**AlGaB2N4 (P3m1): locating a target volume per atom as a function of biaxial strain in the (0001) plane**

This search addresses the biaxial strain in the (0001) plane at which AlGaB2N4 (P3m1) attains a volume per atom of 7.7 Å³ (tolerance 0.1 Å³), using UPET 0.3.1 at the PET-MAD-S 1.6 level. Runs could be performed at -4.5, -3, -1.5 and 0 % only.

The search is started at 0 %, where 8.4 Å³ is obtained. Because stretching a crystal usually gives it more volume and the current value was too high, -1.5 % was chosen for the next run, giving 8.2 Å³.

From a straight line through the two most recent results, the target is expected at about -5.2 %. At -4.5 %, the nearest available setting, 7.7 Å³ is obtained. This result is within the tolerance, so the search was concluded.